### Adjusting pressure to reach a target maximum zone-centre phonon frequency without LO shift in HfAu2 (I4/mmm)

To find the pressure at which HfAu2 (I4/mmm) has a maximum zone-centre phonon frequency without LO shift of 157 cm⁻¹ within 1 cm⁻¹, runs at several settings are calculated with PBEsol in GPAW 26.7.0. Calculations are available only at 0, 2, 4 and 8 GPa.

The calculation at 0 GPa, the first in the series, gives 149 cm⁻¹. At the first setting, which lies at the edge of the range, the value was too low. The search continues on the only side left, with 2 GPa, and the result is 153 cm⁻¹. On a straight line through the last two runs, the target falls at roughly 4.0 GPa. The next run is therefore at 4 GPa, which gives 157 cm⁻¹. The target is reached within the tolerance, and the search finishes here.

For reference, the runs are summarized below in the order in which they were performed.

| pressure (GPa) | max. phonon at Γ, no LO shift (cm⁻¹) |
|---|---|
| 0 | 149 |
| 2 | 153 |
| 4 | 157 |